Tuning the volume per atom of NaLaTi2O6 (P4/mmm) by pressure

The target is a volume per atom of 11.63 Å³ for NaLaTi2O6 (P4/mmm), with a tolerance of 0.03 Å³. We vary the pressure and compute each setting with r2SCAN in VASP. Runs are possible only at 0, 2.5, 5, 7.5 and 10 GPa, and the search therefore stays within this set.

Starting at 0 GPa, we find 11.70 Å³. The current value is too high. Since pressure lowers the volume per atom, the search moves to 2.5 GPa, which gives 11.55 Å³. The search ends without a match. Settings 0 GPa and 2.5 GPa sit next to each other and their results enclose 11.63 Å³, yet both miss the tolerance. The nearer one is 0 GPa at 11.70 Å³. Interpolating linearly between them gives roughly 1.2 GPa.